This entry tracks a search for the share of Te replaced by Se that brings the lattice parameter a of IrTe2 (C2/m) to 18.7037 Å, within 0.0700 Å, using PET-MAD-S 1.6 calculations in UPET. Calculations are available only at the following settings: 0, 16.7, 66.7, 83.3 and 100 %.

At 66.7 %, the starting point, the result is 19.1711 Å. The value is above the target. With only one point the direction is not yet known, so we tried 0 % next and got 20.0576 Å. The last step went the wrong way, so the next run is at 100 %, on the other side. It gives 18.6633 Å. This is within the tolerance of the target, so the search stops here after three runs. An interpolation between the runs puts the point where the value equals 18.7037 Å at about 97.4 %.